## Finding the biaxial strain in the (001) plane that gives TiGeO4 (I-4m2) a chosen in-plane stress

Which biaxial strain in the (001) plane brings the in-plane stress of TiGeO4 (I-4m2) to 7.59 GPa, give or take 0.80 GPa? Runs with rigid-ion Morse in LAMMPS 22 Jul 2025 settle it. The available runs cover -2.4, -1.2, +1.2 and +2.4 % and nothing in between.

A first run at +1.2 % returns 3.94 GPa. So far the result is too low, and more stretching needs more tensile stress. That points the search toward +2.4 %, where the value becomes 7.58 GPa. With the target reached within the tolerance, no further runs are needed. In total the search took two runs.